Pressure as a route to a target lattice parameter a in MoPI (P-6m2)

The question here is the pressure at which MoPI (P-6m2) attains a lattice parameter a of 3.30 Å, within 0.01 Å, and it is answered by calculations with PBE+D3(BJ) in VASP 6.6.1. Runs could be performed at 0, 1.5, 3 and 6 GPa and at no other settings.

Starting at 1.5 GPa, the value obtained is 3.32 Å. Here the value was too high, and pressure usually shortens the lattice parameters. The next setting chosen on that basis was 3 GPa, giving 3.30 Å. Since this is within the tolerance of the target value, the search was complete after two runs.